Lattice parameter a of AlGa2Sb2As (Cm) as a function of share of Ga replaced by In

The aim is to set the share of Ga replaced by In so that AlGa2Sb2As (Cm) reaches a lattice parameter a of 16.224 Å, to within 0.030 Å. Calculations with PBE in VASP 6.6.1 are used for this. Calculations can be run at 0, 25, 50, 75 and 100 %, and at no other setting.

A first calculation at 25 % gives 16.101 Å. The result lies below the target, and one run gives no direction. So we also run at 75 %, which gives 16.462 Å. On a straight line through the last two results, the target lies at about 42 %. At 50 %, the nearest available setting, we get 16.230 Å. The result falls within the tolerance. No further runs are needed.